Aim: a crystal among 11 crystals that contain hafnium with a Debye temperature of 242.30 K, within 10.00 K. Method: PET-MAD-S 1.6 in UPET 0.3.1, one candidate at a time. From earlier calculations I already have the volume per atom for every candidate:

```
candidate    structure  volume per atom (Å³)
Hf2TaC3          P-3m1                  12.0
HfTa2Nb3C6          Cm                  11.4
Hf2Ti3Mo3N8         Pm                  10.4
HfTaW2N4            Cm                  10.6
Zr3HfNbC3N2       Imm2                  12.3
HfTa2NbC4          R3m                  11.4
HfTiPt2S8         C2/m                  20.7
ZrHf3Nb2N6        P3m1                  11.5
Hf2TaNbC4         Imma                  11.7
ScHfV2W2          Imm2                  17.4
HfTiSi2Ge2        F222                  15.9
```

Earlier results for crystals that contain hafnium show that those with a larger volume per atom mostly have a lower Debye temperature. I use this to guide the choice of the next candidate.

The first candidate is Hf2Ti3Mo3N8, which gives 552.26 K. Too high. The next candidate has a larger volume per atom: HfTiPt2S8 (20.7 Å³). The result is 241.19 K. The result is close enough to 242.30 K, so this crystal is my answer.